Calculations with SevenNet-l3i5+D3(BJ) in SevenNet are used to find the biaxial strain in the (0001) plane at which the mean nearest-neighbour distance of Ga3In4As7 (R3m) comes to 2.521 Å, allowing a deviation of 0.001 Å. Only the settings -3, -2, -1 and 0 % are accessible to calculation.

At −1 %, the starting point, the result is 2.529 Å.

The value obtained so far is too high. Since stretching a crystal usually moves its atoms apart, the next run is made at −3 %, which gives 2.512 Å.

On a linear estimate from the preceding two runs, the target should be met near −1.9 %. The next run is at −2 %, the nearest setting available, and gives 2.521 Å.

It agrees with the target of 2.521 Å within the tolerance, which concludes the search.

The table below records each run in the sequence in which it was performed.

| strain (%) | mean nearest-neighbour distance (Å) |
|---|---|
| −1 | 2.529 |
| −3 | 2.512 |
| −2 | 2.521 |